### Crystals of space group P6_3/mmc that contain ruthenium: locating a crystal by its net spin moment per atom

Question: which of 13 crystals of space group P6_3/mmc that contain ruthenium has a net spin moment per atom of 5.296 μB, within 0.200 μB? Net spin moment per atom was calculated one candidate at a time with PBE+U in VASP.

Earlier calculations give the following volumes per atom for the candidates:

```
candidate	volume per atom (Å³)
Ba3NiRu2O9	13.83
Ba3CrRu2O9	13.51
Ba3MnRu2O9	14.18
Gd2Ga3Ru	19.40
Gd2Ag3Ru	20.85
Sr3Mn2RuO9	12.46
EuRu2Ge	18.37
Eu2RuGe3	23.25
Eu2RuRe3	19.29
Gd10Al3Ru	28.24
GdCu8Au2Ru	14.74
Eu10Au3Ru	33.19
Ba3VRu2O9	13.46
```

The choice is guided by earlier results for crystals of space group P6_3/mmc that contain ruthenium, where a larger volume per atom mostly came with a larger net spin moment per atom.

The first run, for Sr3Mn2RuO9, gives 0.000 μB. Too low. Moving to a larger volume per atom, I ran Gd10Al3Ru (volume per atom 28.24 Å³) and got 5.336 μB. That is close enough to 5.296 μB to be within the tolerance, so this crystal is the one sought.